Selecting from films that contain niobium by density of states near the Fermi level

Among 15 films that contain niobium, we seek one with a density of states near the Fermi level of 1.4 states/eV per atom (within 0.1 states/eV per atom). Candidates are calculated singly, with PBEsol in VASP 6.6.1, until one meets this.

For each candidate, the mean nearest-neighbour distance is already known from previous calculations. These values are collected below.

```
candidate         crystal structure                     film  mean nearest-neighbour distance (Å)
NbPdSi(001)                    Pnma                   11.1 Å                                 2.50
YNbPd(110)                     I4mm                    9.1 Å                                 2.65
NbRh(110)                    P4/mmm                    4.0 Å                                 2.64
Nb7Ag2(111)                       –   8 Å, Ag at the surface                                 2.70
Ti2Nb3CN4(010)                 Immm                    8.6 Å                                 2.10
Nb2AsP(100)                    Imm2                   10.1 Å                                 2.49
Nb3CN2(001)                    Immm                   14.1 Å                                 2.14
NbSi3C4(11-20)                  R3m                    7.8 Å                                 1.86
TaNbN(11-20)                   P3m1                    7.7 Å                                 2.08
Nb3GaSi3As2(100)                  –  10 Å, Ga at the surface                                 2.57
Zr3Nb2(11-20)                     –   8 Å, Nb at the surface                                 2.75
ZrHfNbN3(110)                  I4mm                    6.7 Å                                 2.16
NbWMoSi6(100)                  Fmm2                    6.8 Å                                 2.56
Ti2NbN3(110)                 I4/mmm                    4.3 Å                                 2.08
TaNbCN(010)                    Pmm2                   11.0 Å                                 2.14
```

The choice is guided by earlier results for films that contain niobium, in which those with a larger mean nearest-neighbour distance mostly have a higher density of states near the Fermi level as well.

First, Nb7Ag2(111) is calculated, giving 1.0 states/eV per atom. As the result lies below the target, the next choice is Zr3Nb2(11-20), with a larger mean nearest-neighbour distance of 2.75 Å. It gives 1.4 states/eV per atom. This crystal meets the requirement, and the search is complete.